Strain along [110] under uniaxial stress needed to reach a target volume per atom in EuTiO3 (cubic perovskite)

At which strain along [110] under uniaxial stress does the volume per atom of EuTiO3 (cubic perovskite) reach 12.297 Å³, within 0.007 Å³? This is answered here by calculations with CHGNet 0.3.0 in the chgnet package. The runs were limited to -1, 0, +1 and +2 %, and any answer has to be chosen from among these settings.

A first calculation at 0 % yields 12.203 Å³. The value so far is too low. Since stretching a crystal usually gives it more volume, the next setting to try is +1 %, which gives 12.247 Å³. A linear estimate from the last two results puts the target near +2.1 %. We run the closest available setting, +2 %, and obtain 12.293 Å³. This is close enough to 12.297 Å³ to stop, after three runs in total.